This entry searches 10 crystals of space group Pmmm that contain oxygen for one with a minimum direct gap of 0.83 eV, allowing 0.10 eV. I calculate candidates in turn with PBE, using GPAW. Earlier calculations provide the formation energy for all candidates, listed here.

| candidate | formation energy (eV/atom) |
|---|---|
| HfGeO4 | -2.42 |
| HfSi2SnO8 | -2.29 |
| HfGe3O8 | -1.99 |
| BaSrTiSnO6 | -2.62 |
| CaMgSO | -1.82 |
| Si2SnCO8 | -1.24 |
| GeSnO4 | -1.55 |
| Zr3HfO8 | -3.38 |
| Zr2SiGeO8 | -2.60 |
| TiGeO4 | -2.29 |

For crystals of space group Pmmm that contain oxygen, earlier results suggest that a higher formation energy mostly goes with a smaller minimum direct gap, and the choice of candidates follows this.

BaSrTiSnO6 is calculated first and gives 2.87 eV. That is too high, so the next candidate should have a higher formation energy: GeSnO4, with -1.55 eV/atom. It gives 0.41 eV. A linear estimate from the last two results gives a formation energy of about -1.73 eV/atom. The closest remaining candidate is CaMgSO (-1.82 eV/atom). Its result is 0.63 eV. A straight line through the last two results puts the target at a formation energy of about -2.07 eV/atom. Of those left, HfGe3O8 comes nearest (-1.99 eV/atom). It gives 1.01 eV. Summary after four runs: the search found no crystal. With 0.83 eV as the target, the search rule and the results in hand place the wanted formation energy between -1.99 eV/atom and -1.82 eV/atom, and no remaining candidate has a value there. The closest result was 1.01 eV, for HfGe3O8.